The goal is a crystal with a band gap of 1.19 eV, within 0.20 eV, from a pool of 9 crystals of space group C222. Calculations with GLLB-SC, run in GPAW 26.7.0, check the candidates one by one. These calculations start from structures that had already been relaxed with r2SCAN. For each candidate, the table below gives its mean atomic mass, which is known beforehand.

| candidate | mean atomic mass (u) |
|---|---|
| ZrSi2O6 | 27.0 |
| ZrHfTi2O8 | 41.1 |
| Cd2TeSe | 107.8 |
| Si2SnO6 | 30.1 |
| ZnBe2F6 | 21.9 |
| ZnBe2Br6 | 62.5 |
| Zn2BeF6 | 28.2 |
| ZnBe2Cl6 | 32.9 |
| Si2GeO6 | 25.0 |

Earlier results for crystals of space group C222 show that those with a higher mean atomic mass mostly have a smaller band gap. This guides the choice of the next candidate.

The first candidate is ZrSi2O6, with a band gap of 8.89 eV.

The result lies above the target. We move to a crystal with a higher mean atomic mass, Cd2TeSe (107.8 u), and get 1.23 eV.

This crystal meets the target, and the search stops here.